Target: a band gap of 0.70 eV, within 0.10 eV. Candidates: 13 crystals that contain lead. Method: WC in GPAW, one candidate per run. The calculations were performed on structures previously relaxed with r2SCAN. The mean atomic mass of each candidate is already known and is listed below.

| candidate | structure | mean atomic mass (u) |
|---|---|---|
| SnPb2TeSe2 | I4/mmm | 136.4 |
| ZnSnPbSe4 | I-4 | 101.0 |
| ZnSiPbSe4 | I-4 | 88.1 |
| CaZrHfPbO6 | F-43m | 61.3 |
| KPb2 | cubic Laves | 151.2 |
| CaZr2PbO6 | I-42m | 52.6 |
| GeSn3Pb4 | P-43m | 157.2 |
| Si5Sn2Pb | Cmm2 | 73.1 |
| BaZr2PbO6 | Pmm2 | 62.3 |
| MgPbSe2 | R-3m | 97.4 |
| SrPt2PbO6 | P-6m2 | 78.1 |
| Ti2SnPb3O9 | Pm | 65.3 |
| PbO2 | P4_2/mnm | 79.7 |

Earlier results show that band gaps of crystals that contain lead mostly fall as their mean atomic masses rise. The choice of candidates follows this.

1. For GeSn3Pb4, the first candidate, the calculated band gap is 0.00 eV.
2. The result falls short of the target. The next candidate has a lower mean atomic mass: SnPb2TeSe2 (136.4 u), which gives 0.00 eV.
3. Since the value is below the target, ZnSnPbSe4 is chosen next for its lower mean atomic mass of 101.0 u. It yields 0.61 eV.

This is the required crystal. The search is complete after three runs.